Among 10 crystals that contain germanium, a crystal with an elastic constant C13 of 54 GPa, within 6 GPa, is sought. Each elastic constant C13 comes from an HSE06 calculation in the unnamed plane-wave code, done one candidate after another.

Values of the volume per atom from earlier calculations are collected below for all candidates.

```
candidate          volume per atom (Å³)
SrCuPdGe2 (I-4m2)                19.363
SrCuAuGe2 (I-4m2)                20.134
WGe2 (I4/mmm)                    14.941
CdGeSe2 (P4/mmm)                 22.543
Ru3Ge (P6_3/mmc)                 13.504
AlCo2Ge2 (P-3m1)                 13.010
Ir3Ge (I4/mcm)                   14.075
TaNbGe (I4/mmm)                  17.188
HfTaGe (I4/mmm)                  18.270
ZrNiGe2 (P4/nmm)                 16.068
```

In earlier results for crystals that contain germanium, crystals with a larger volume per atom mostly show a lower elastic constant C13, and the candidates are chosen accordingly. Starting with CdGeSe2, the elastic constant C13 comes out as 29 GPa. Since the result is too low, SrCuAuGe2 is chosen for its smaller volume per atom (20.134 Å³). It gives 56 GPa. This matches the target of 54 GPa within the tolerance, and after two runs the crystal sought has been found.